## A search over pressure for a chosen band gap of WMoTe4 (P-6m2)

To find the pressure at which WMoTe4 (P-6m2) had a band gap of 0.847 eV, within 0.010 eV, a series of HSE06 calculations was run in PySCF. Relaxation of the crystal structures had been carried out beforehand with rev-vdW-DF2. Runs were possible at 0, 1, 2 and 4 GPa and at no intermediate or further settings.

The first value obtained, at 0 GPa, was 1.106 eV. Since the first run was at the limit of the range and gave too high a value, every remaining candidate lay on one side of it. The following run used 1 GPa and returned 1.014 eV. Drawing a straight line through the last two results placed the target near 2.8 GPa. The closest setting available was 2 GPa, and it gave 0.950 eV. A linear estimate from the last two runs put the target at about 3.6 GPa, so the next run was made at the nearest available setting, 4 GPa. It gave 0.849 eV. The result lay within the tolerance of the target, so the search for 0.847 eV was complete after four runs.